Which shear strain between [010] and [001] gives Si3GeO8 (Immm) an effective hole mass of 1.33 mₑ, within 0.01 mₑ? Runs with PBE in GPAW 26.7.0 settle it. Calculations can be done at 0, +1.5, +3 and +4.5 % and at no other setting.

At 0 % the result is 1.31 mₑ. Starting at the extreme setting left a value that is too low. Every remaining setting lies on one side. The next run uses +1.5 % and gives 1.33 mₑ. The result lies within the tolerance, so no further run is needed.